## Choosing from films with (11-20) faces by ionisation energy

I looked for a crystal among 10 films with (11-20) faces with an ionisation energy of 4.892 eV within 0.080 eV, calculating one candidate at a time with HSE06@PBE in GPAW. The structures used here were relaxed beforehand with r2SCAN.

Previous calculations provide the band gap for all candidates, as follows:

```
candidate         crystal structure    film  band gap (eV)
MgHgSe2(11-20)                  R3m  10.7 Å           1.91
MgCdS2(11-20)                   R3m   6.1 Å           3.36
AlInAs2(11-20)                  R3m   4.2 Å           2.44
GaAlAs2(11-20)                  R3m   8.1 Å           1.74
MgZnO2(11-20)                  P3m1   8.2 Å           3.90
Al2CO(11-20)                  P-6m2   6.9 Å           3.30
KBiS2(11-20)                   R-3m   8.3 Å           2.72
Al2GaAs2P(11-20)               P3m1   4.0 Å           2.69
AlGaBAs3(11-20)                P3m1   5.8 Å           0.92
LiBC(11-20)                P6_3/mmc   4.1 Å           0.91
```

Among films with (11-20) faces, a larger band gap has mostly gone with a higher ionisation energy in earlier results. That guided the choice here.

I started with AlInAs2(11-20). Its ionisation energy comes out as 5.797 eV. Above the target. GaAlAs2(11-20) has a smaller band gap, 1.74 eV, and gives 5.523 eV. That is too high, so the next candidate has a smaller band gap: AlGaBAs3(11-20), at 0.92 eV. It gives 4.936 eV. This is the crystal in question. The search is finished after three runs.